Among 14 crystals with the Heusler structure, one with a mean nearest-neighbour distance of 2.375 Å, within 0.010 Å, was sought. The mean nearest-neighbour distance was calculated for one candidate at a time with SevenNet at the SevenNet-0 level.

For all candidates, the mean atomic mass was known beforehand. The values are given below.

\begin{tabular}{lr}
\hline
candidate & mean atomic mass (u) \\
\hline
ZrCdCu2 & 82.68 \\
GaPt2Re & 161.52 \\
MnCo2Ge & 61.36 \\
FeCo2Ge & 61.59 \\
LiGa2Au & 85.84 \\
NbMn2Al & 57.44 \\
TiNi2Sb & 71.75 \\
ScZn2Ru & 69.20 \\
MnCo2Sb & 73.64 \\
MnFe2Si & 48.68 \\
ScCd2Ru & 92.71 \\
LiCo2Si & 38.22 \\
HfVFe2 & 85.28 \\
ScGa2Ru & 71.37 \\
\hline
\end{tabular}

Since, for crystals with the Heusler structure, a higher mean atomic mass has mostly been accompanied by a larger mean nearest-neighbour distance in earlier results, candidates are chosen with this in view.

The calculations began with NbMn2Al, whose mean nearest-neighbour distance came out as 2.600 Å. A result above the target was obtained, so LiCo2Si was selected, having a lower mean atomic mass of 38.22 u. The calculation gave 2.372 Å. This crystal meets the tolerance and is recorded as the result of the search, which required two runs.